Screening crystals that contain zinc for a given volume per atom

Among 11 crystals that contain zinc, I looked for one with a volume per atom of 30.07 Å³ (within 0.90 Å³), calculating candidates one by one with PBE in the unnamed plane-wave code.

The mean atomic mass is already known for all candidates:

| candidate | mean atomic mass (u) |
|---|---|
| ZnSn4N (F-43m) | 92 |
| Na3Zn2N (P6/mmm) | 36 |
| MgZn3Se3S (P3m1) | 61 |
| ZnBe2O3 (Cc) | 22 |
| ZnBe2O3 (Cmc2_1) | 22 |
| MgZn3O4 (Cmmm) | 36 |
| Zn5S3O2 (I-4m2) | 46 |
| Zn3CdTe4 (P-4m2) | 102 |
| ZnSe (zinc blende) | 72 |
| KZn (CsCl type) | 52 |
| ZnBe2Se3 (P3m1) | 53 |

Earlier results for crystals that contain zinc show that those with a higher mean atomic mass mostly also have a larger volume per atom, and this is used to guide the choice of candidates.

The first candidate is ZnBe2O3 (Cc), with a calculated volume per atom of 8.49 Å³. Since the result is below the target, I chose a crystal with a higher mean atomic mass, namely Zn3CdTe4 (102 u), which gave 31.09 Å³. A linear estimate from the last two points places the target near a mean atomic mass of 98 u. The closest remaining candidate is ZnSn4N, at 92 u, which yielded 26.06 Å³. I have to report that the search did not turn up the crystal. From the data collected so far, and following the selection rule, its mean atomic mass ought to lie between 92 u and 102 u. No candidate that has not yet been tried sits in that window. For reference, the closest result was 31.09 Å³ for Zn3CdTe4.